Finding a crystal with a wanted longitudinal speed of sound among crystals that contain molybdenum

We calculate the longitudinal speed of sound of 13 crystals that contain molybdenum with SevenNet-0 in SevenNet 0.13.0, one candidate at a time, until one comes within 0.10 km/s of 4.44 km/s.

For reference, the candidates and their volumes per atom from earlier calculations are:

| candidate | volume per atom (Å³) |
|---|---|
| ZrHf3WMoN6 (R3) | 11.23 |
| MoSiO4 (Cmmm) | 9.81 |
| NbCo10Mo (R-3) | 11.68 |
| Ta3WMo2 (Amm2) | 17.07 |
| ZrTaMo (Cmmm) | 18.70 |
| Nb5Pt2Mo (P-4m2) | 17.33 |
| TiRu2MoSi2 (Pmc2_1) | 14.35 |
| NbW2Mo (P2/m) | 16.58 |
| HfTa2NbMo4 (P4/mmm) | 17.29 |
| HfMo3N4 (P-3m1) | 10.57 |
| WMo3N4 (C2/m) | 10.24 |
| VAl2Mo5 (P-4m2) | 15.18 |
| Al2WMo3 (P2/m) | 15.76 |

Earlier results for crystals that contain molybdenum show that those with a larger volume per atom mostly have a lower longitudinal speed of sound. This guides which candidate to try next.

To begin, we calculate NbCo10Mo and obtain 5.37 km/s.

Too high, so we pick a candidate with a larger volume per atom. TiRu2MoSi2 has 14.35 Å³ and gives 5.55 km/s.

With TiRu2MoSi2, the result moved away from the target. The volume per atom is a useful guide here, but not a complete one. We need to come down, so we try HfTa2NbMo4, whose volume per atom of 17.29 Å³ is larger. The calculation gives 4.51 km/s.

The result lies within the tolerance, which makes this crystal the answer.